# Searching among crystals of three elements for a given entropy at 298 K

This section seeks, among 11 crystals of three elements, a crystal whose entropy at 298 K equals 24.57 J/(K·mol of atoms) to within 0.90 J/(K·mol of atoms), with each candidate calculated in turn using PBEsol as implemented in VASP.

For each of the candidates, the volume per atom is known from previous calculations, as summarised in the table that follows.

```
candidate              volume per atom (Å³)
Ti3PbB (Pm-3m)                        15.94
TiInN2 (P4/mmm)                       11.11
Na4HF3 (Pm-3m)                        12.64
NbFeAs (half-Heusler)                 14.90
Zr2CO (R-3m)                          12.35
ScHfN2 (P4/mmm)                       11.19
TaNbP2 (Pc)                           15.50
AlGa2Sb3 (P3m1)                       28.81
HgZnTe2 (P-4m2)                       31.10
Ga3InP4 (I-42m)                       21.30
MgHgSe2 (P3m1)                        27.59
```

The choice of candidates is guided by earlier results for crystals of three elements, in which the entropy at 298 K is mostly higher where the volume per atom is larger.

1. For the first candidate, Zr2CO, the result is 19.92 J/(K·mol of atoms).
2. Because the value is below the target, Ti3PbB is tried next, since its volume per atom of 15.94 Å³ is larger. It returns 27.77 J/(K·mol of atoms).
3. From a straight line through the last two results, the target should correspond to a volume per atom of roughly 14.48 Å³, and the nearest remaining candidate, NbFeAs with 14.90 Å³, gives 25.10 J/(K·mol of atoms).

This crystal thus meets the target of 24.57 J/(K·mol of atoms), which concludes the search.